At what biaxial strain in the (001) plane does the volume per atom of Al2Mo (I4_1/amd) reach 15.15 Å³, to within 0.02 Å³? We answer this with PBE calculations in VASP. Calculations are available only at -1, 0, +1 and +2 %, so the answer has to be one of these settings.

At +1 %, the starting point, the result is 15.37 Å³. Because stretching a crystal usually gives it more volume and the current value is too high, the search moves to 0 %. The result there is 15.24 Å³. A straight line through the last two runs reaches the target at about −0.7 %. The nearest available setting is −1 %, which gives 15.15 Å³. We have thus reached 15.15 Å³ within the tolerance, and the search finishes here.

The complete sequence of runs is set out in the following table.

```
strain (%)  volume per atom (Å³)
1                          15.37
0                          15.24
−1                         15.15
```